Which of 12 crystals that contain nickel has a volume per atom of 11.5 Å³ within 0.3 Å³? The volume per atom is calculated with PBEsol in Quantum ESPRESSO 7.5, one candidate at a time.

For all candidates, the mean atomic mass is known beforehand and listed below.

```
candidate,structure,mean atomic mass (u)
AlCoNi,P3m1,48
Ni6BAs2,P-62m,57
NiRu2,P6_3/mmc,87
Fe3Ni,Cu3Au type,57
MgNi4Si2Pb,P-6m2,65
Mn2NiPdSb2,R3m,86
Ni3Sn2Sb2,C2/m,94
Al4CoNiPt2,Cmmm,77
TiNiSn,half-Heusler,75
CoNi2Pd,P-6m2,71
Fe2CoNi2Pt3,Pmmm,109
Al4Ni3Pt,P4/mmm,60
```

For crystals that contain nickel, earlier results indicate that the volume per atom is mostly larger where the mean atomic mass is higher. This guides the choice.

First, Fe2CoNi2Pt3 is calculated, giving 12.6 Å³. The value exceeds the target, so Ni3Sn2Sb2, with a lower mean atomic mass of 94 u, comes next and gives 17.8 Å³. Ni3Sn2Sb2 moved away from the target despite the rule of thumb, showing that the mean atomic mass does not decide alone. The search continues. Since the result is too high, we turn to a lower mean atomic mass and take AlCoNi (48 u). It gives 11.4 Å³. The search therefore ends here, with this crystal as the one sought.